## Biaxial strain in the (001) plane as a control on the mean nearest-neighbour distance of SnSb (rock salt)

The task is to find the biaxial strain in the (001) plane at which the mean nearest-neighbour distance of SnSb (rock salt) reaches 3.034 Å, within 0.001 Å, using PBEsol calculations in VASP. Only the settings 0, +0.8, +1.6 and +2.4 % were available for the runs.

The search begins at 0 %, with a result of 3.045 Å.

With the first setting already at the limit of the range and its result too high, every remaining candidate lies on one side. Next in line is +1.6 %, with a result of 3.034 Å. With this value inside the tolerance, the search stops after two runs.